Among 11 crystals of space group Pmmm, I am looking for one with a transverse speed of sound of 2.5 km/s, within 0.1 km/s. I calculate the transverse speed of sound one candidate at a time with PET-OMat-S in UPET. The following table lists the known mean atomic mass for each candidate.

```
candidate   mean atomic mass (u)
Nb3WO8                        49
TiTaO4                        49
HfNb3O8                       49
HfVGa4                        85
Mn2Al4GaNi                    43
FeNiPdPt                     104
Hf2TiNbSi4                    76
NiRu3                         90
HfNbSi2                       82
TiNbSi2                       49
ZrNbSi2                       60
```

For crystals of space group Pmmm, the transverse speed of sound is mostly lower where the mean atomic mass is higher, according to earlier results. This guided my choice.

The first calculation, for TiTaO4, gives 3.6 km/s.

Since the result is too high, I moved to NiRu3, whose mean atomic mass is higher at 90 u. The result is 3.6 km/s.

The value is above the target. I therefore chose FeNiPdPt, with its higher mean atomic mass of 104 u, and got 2.6 km/s.

With this result, I have found the crystal I was looking for, after three runs.